# Finding the biaxial strain in the (001) plane that gives AlCo (CsCl type) a chosen volume per atom

At which biaxial strain in the (001) plane does the volume per atom of AlCo (CsCl type) come to 11.203 Å³, within 0.010 Å³? The following runs with PBEsol in the unnamed code settle this. Runs are limited to -1.5, -1, -0.5 and 0 %, and no other setting can be chosen.

The first run, at -1 %, gives 11.120 Å³. The next run uses -0.5 %. It was chosen because the value so far is too low and because stretching a crystal usually gives it more volume. The result is 11.178 Å³.

The last step went the right way but not far enough, so the next run is at 0 %, further on. It gives 11.243 Å³. The target of 11.203 Å³ lies between the results for -0.5 % and 0 %, which are neighbouring settings, but neither result is within the tolerance. The closer of the two is -0.5 %, with 11.178 Å³. A straight line between the two results reaches the target at about -0.31 %.